## Biaxial strain in the (0001) plane as a handle on the density of ZnO (wurtzite)

Here's the question: at which biaxial strain in the (0001) plane does the density of ZnO (wurtzite) reach 5.820 g/cm³, to within 0.008 g/cm³? We answer it with PBEsol calculations in Quantum ESPRESSO 7.5. Our options for the calculation are -1.5, -0.75, 0, +0.75 and +1.5 %. Any answer has to be one of these.

Starting with 0 %, the result is 5.730 g/cm³. We are too low at this point. The physics helps here: stretching a crystal usually lowers its density. So we move to -1.5 %, and that gives 5.818 g/cm³. Close enough to 5.820 g/cm³, and the search ends after two runs.